For HfTiO4 (C2), the biaxial strain in the (001) plane is sought at which the minimum direct gap equals 3.08 eV within a tolerance of 0.02 eV. The calculations are done with optB88-vdW in SIESTA. Calculations can be carried out only at the following settings: -1, 0, +1 and +2 %.

At 0 %, the first calculation yields 2.85 eV.

The value is too low, but the direction in which to move is not yet known. A second run is therefore made at +1 %, giving 2.96 eV.

The straight line through the two most recent results meets the target at roughly +2.1 %. At +2 %, the nearest setting available, the result is 3.08 eV.

The result agrees with the target of 3.08 eV within the tolerance, so the search is complete after three runs.